Screening crystals of space group Pm-3m for a given density

This section identifies which of 12 crystals of space group Pm-3m reaches a density of 4.37 g/cm³ to within 0.30 g/cm³. Each candidate is calculated in turn with PBE in VASP.

Below, each candidate is listed with its known mean atomic mass.

```json
[
  {"candidate": "Zr3MoC", "mean atomic mass (u)": 76.33},
  {"candidate": "Cd3AgS4", "mean atomic mass (u)": 71.67},
  {"candidate": "Mg3SiO", "mean atomic mass (u)": 23.40},
  {"candidate": "ZrB6", "mean atomic mass (u)": 22.30},
  {"candidate": "Al3BP4", "mean atomic mass (u)": 26.96},
  {"candidate": "Sc2Cu3", "mean atomic mass (u)": 56.11},
  {"candidate": "Al3P5", "mean atomic mass (u)": 29.48},
  {"candidate": "Hf4N", "mean atomic mass (u)": 145.59},
  {"candidate": "Zr4B", "mean atomic mass (u)": 75.14},
  {"candidate": "Be7Te", "mean atomic mass (u)": 23.84},
  {"candidate": "ZrPb3H", "mean atomic mass (u)": 142.77},
  {"candidate": "LiHf3Si", "mean atomic mass (u)": 114.10}
]
```

The choice of candidates follows a trend from earlier results for crystals of space group Pm-3m: a higher mean atomic mass mostly comes with a higher density.

As the first candidate, Be7Te has a density of 1.68 g/cm³.

Since the result falls short of the target, the next candidate has a higher mean atomic mass. This is Sc2Cu3 (56.11 u), which gives 4.55 g/cm³.

This crystal meets the target, and no further candidates are examined.